We want to find, among 9 crystals of three elements, one with a band gap of 1.5 eV, give or take 0.1 eV. Candidates are calculated one after another with GLLB-SC in GPAW. The geometries used here come from an earlier relaxation with PBEsol.

For every candidate, the mean atomic mass is known in advance and is listed below.

| candidate | structure | mean atomic mass (u) |
|---|---|---|
| Zn4SeS3 | P3m1 | 54.58 |
| Mg2NF | I4_1/amd | 20.40 |
| CdZnS2 | P-6m2 | 60.48 |
| B2SbAs | P-4m2 | 54.58 |
| Al2InN3 | P-3m1 | 35.13 |
| Ga3InO6 | Cm | 42.00 |
| Ga5SbAs4 | Imm2 | 77.01 |
| CaZn3S4 | P3m1 | 45.56 |
| ZnCdP4 | F222 | 50.28 |

Previous results for crystals of three elements point to a trend: a higher mean atomic mass mostly comes with a smaller band gap. The search follows this trend.

The first candidate is Ga5SbAs4, and its band gap comes out as 0.4 eV. This is below the target, so we move to a crystal with a lower mean atomic mass, namely CdZnS2 (60.48 u), which gives 1.4 eV. That makes this the crystal we were after, and the search is complete.